This brief searches 11 crystals that contain aluminium for one whose density is 5.84 g/cm³, to within 0.20 g/cm³. Each candidate is calculated in turn with PBE, using Quantum ESPRESSO 7.5.

The known values of the mean atomic mass for all candidates are as follows.

| candidate | mean atomic mass (u) |
|---|---|
| AlPt (P2_13) | 111.03 |
| Al5Mo3 (P4/mmm) | 52.84 |
| HfAl2SnO6 (P4/mmm) | 44.72 |
| Ti2AlGa (P4/mmm) | 48.11 |
| LaY3Al4O12 (Im-3m) | 35.28 |
| AlMo6Ge (Pm-3) | 84.41 |
| Sc8AlInN10 (P-1) | 32.08 |
| Y2Sc4AlInN8 (P-1) | 38.22 |
| TiNbAl2Co4 (P-4m2) | 53.81 |
| AlBSb2 (P3m1) | 70.33 |
| MgAlGaO4 (R3m) | 26.43 |

The choice here is guided by earlier results for crystals that contain aluminium: a higher mean atomic mass mostly comes with a higher density.

Calculating Ti2AlGa first gives a density of 5.00 g/cm³. To bring the value up, the search moves to a higher mean atomic mass. With 53.81 u, TiNbAl2Co4 is chosen, and it gives 6.94 g/cm³. A linear estimate from the last two results places the target near a mean atomic mass of 50.58 u. The closest remaining candidate is Al5Mo3 (52.84 u), which yields 5.73 g/cm³. The result is close enough to 5.84 g/cm³, so this crystal is the one the search was looking for.